The mean nearest-neighbour distance of VCo2NiSi2 (Pmn2_1) depends on the pressure. We look for the pressure that gives 2.307 Å, within 0.001 Å. For this we run PBE calculations in VASP 6.6.1. The calculations can be done only at 0, 2, 4 and 6 GPa.

We start at 0 GPa. The result is 2.319 Å. The last result was too high. The next step follows from the fact that pressure usually brings the atoms closer together. We therefore try 4 GPa. The run gives 2.306 Å. The tolerance is met. The search took two runs in total.